# Control of the density of TiRu (CsCl type) by the biaxial strain in the (110) plane

The task is to find the biaxial strain in the (110) plane at which TiRu (CsCl type) has a density of 8.605 g/cm³, within 0.020 g/cm³, using PBEsol in the unnamed plane-wave code. Calculations are available only at the following settings: 0, +1, +2 and +3 %.

The run at +3 % comes first and gives 8.459 g/cm³.

The value so far is too low. Since stretching a crystal usually lowers its density, the next run uses +2 %, which gives 8.554 g/cm³.

Drawing a straight line through the last two results puts the target near +1.5 %. At +1 %, the nearest setting, the value is 8.652 g/cm³.

Neither +1 % nor +2 % gives a result within the tolerance, although the target of 8.605 g/cm³ lies between their results and no setting exists between them. The closer of the two is +1 %, with 8.652 g/cm³. Linear interpolation puts the target near +1.5 %.